This section determines the pressure at which the lattice parameter a of Ba2HgB2O6 (R-3m) reaches 5.4787 Å, within 0.0030 Å. The answer is obtained from MACE-MPA-0 calculations in MACE. The available runs are restricted to the settings 0, 2.5, 5 and 7.5 GPa.

The search starts at 0 GPa, where the result is 5.5284 Å. The last value was too high. Because pressure usually shortens the lattice parameters, the search continued at 2.5 GPa, where the value is 5.5031 Å. The last two results, joined by a straight line, reach the target at roughly 4.9 GPa. At 5 GPa, the nearest available setting, the result is 5.4808 Å. This meets the target within the tolerance, and the search is concluded.